The question was which of 12 sheets that contain niobium has a work function of 5.015 eV, within 0.040 eV. I calculated the work function one candidate at a time with PBEsol in GPAW 26.7.0.

The table below collects the mean nearest-neighbour distance of the candidates from earlier calculations.

```
candidate   mean nearest-neighbour distance (Å)
Nb2SnSe6                                  2.621
Nb2WMoSe8                                 2.537
Nb2SnS6                                   2.492
Nb2Te3Se                                  2.667
Nb2PdTe6                                  2.700
NbW3Te4Se4                                2.590
Nb3Se2S4                                  2.477
NbTeS                                     2.561
NbAlTe2Se2                                2.612
Nb2SnTe6                                  2.819
NbW3S8                                    2.401
NbWSe2S2                                  2.451
```

To choose, I relied on what earlier results show for sheets that contain niobium: where the mean nearest-neighbour distance is larger, the work function is mostly smaller.

Starting with Nb2SnTe6, I got a work function of 4.730 eV. That is too low, so the next candidate needed a smaller mean nearest-neighbour distance: Nb2PdTe6, with 2.700 Å. It gave 4.624 eV. With Nb2PdTe6, the value went the wrong way despite the rule of thumb. The mean nearest-neighbour distance evidently isn't the whole story. With the result too low, NbAlTe2Se2 came next because of its smaller mean nearest-neighbour distance (2.612 Å). It gave 4.948 eV. Drawing a straight line through the last two points suggests a mean nearest-neighbour distance of roughly 2.594 Å. The closest remaining candidate is NbW3Te4Se4, at 2.590 Å, which gave 4.989 eV. This one fits, and the search ended after four runs.